Using LDA in CP2K 2026.2, we calculate the effective electron mass of 9 crystals of four elements one by one until a value of 0.35 mₑ, within 0.01 mₑ, is found. The calculations start from structures previously relaxed with PBEsol.

The minimum direct gap of each candidate is known from earlier calculations and is listed below.

```
candidate          minimum direct gap (eV)
YScGaN3 (P3m1)                       1.697
Al6GaInN8 (Pm)                       2.567
YGa4BN6 (P3m1)                       1.801
MgZn4Hg3S8 (Pm)                      0.538
LaYGa2O6 (P4/mmm)                    3.396
YAl2InN4 (Pmm2)                      1.216
LaSc5GaN7 (Cm)                       0.693
Al2Ga2AsP3 (Pm)                      1.316
Sc3Al2InN6 (C2/m)                    0.717
```

Earlier results for crystals of four elements show that those with a larger minimum direct gap mostly have a larger effective electron mass. This guides the choice of candidates. For YAl2InN4, the first candidate, the effective electron mass comes out as 0.30 mₑ. The value is too low. We therefore turn to YScGaN3, whose minimum direct gap is larger at 1.697 eV, and obtain 0.35 mₑ. It is the crystal that was looked for, and the search ends here.